**Screening of crystals that contain hafnium for a target formation energy**

The task is to find, among 12 crystals that contain hafnium, one whose formation energy equals -0.6563 eV/atom within 0.1000 eV/atom. Each candidate is calculated in turn with SevenNet 0.13.0 at the SevenNet-l3i5 level. Values of the mean nearest-neighbour distance are available for all candidates from earlier calculations. They are set out in the following table.

```
candidate    structure  mean nearest-neighbour distance (Å)
ZrHfSiN3          P3m1                               2.0887
Zr2HfGeO8        P-42m                               1.9674
Hf3Ti3Si2C4       P3m1                               2.2922
ZrHfO4            C2/m                               2.0755
Hf3SnPb2O9      P4/mmm                               2.2447
HfTiTa2N4         P2/m                               2.1849
Hf2TiMoSi4          Pm                               2.5234
HfGeTe          P4/nmm                               2.8694
Hf2Ag           I4/mmm                               3.0240
HfTiO4          P4/mmm                               2.1364
LaHfNO2           Imma                               2.1593
ZrHf3O8           Cmmm                               2.1991
```

Among crystals that contain hafnium, those with a larger mean nearest-neighbour distance have mostly been found to have a higher formation energy as well. The choice is guided accordingly. For Hf3SnPb2O9, the first candidate, a formation energy of -2.5101 eV/atom is calculated. Too low a value calls for a larger mean nearest-neighbour distance, and HfGeTe, with 2.8694 Å, is calculated next, yielding -0.6714 eV/atom. The crystal looked for is thus identified, its result matching the target of -0.6563 eV/atom.